The aim is to find the strain along [110] under uniaxial stress at which the volume per atom of VB (rock salt) reaches 9.301 Å³, within 0.004 Å³. This is determined with LDA calculations in Quantum ESPRESSO. Runs are available at -2.25, -1.5, -0.75 and 0 % and at no intermediate or further settings.

The first calculation is done at 0 % and gives 9.332 Å³. It is known that stretching a crystal usually gives it more volume. With the current value too high, this points to -0.75 % as the next setting. The run gave 9.300 Å³.

The target is reached at -0.75 %, where the value is 9.300 Å³. By interpolation between the runs, the value 9.301 Å³ corresponds to about -0.727 %.